**Finding the pressure that gives Al3AsP2 (P3m1) its wanted density**

For Al3AsP2 (P3m1), we search for the pressure that brings the density to 2.83 g/cm³, within 0.01 g/cm³. Each run uses optB88-vdW in CP2K. Only the settings 0, 1, 2 and 4 GPa are available for a run, and the search stays within them.

The first run, at 0 GPa, gives 2.79 g/cm³. The current result is too low. Since pressure raises the density, the next run moves to 1 GPa, which gives 2.83 g/cm³. This lies within the tolerance, so the search stops after two runs.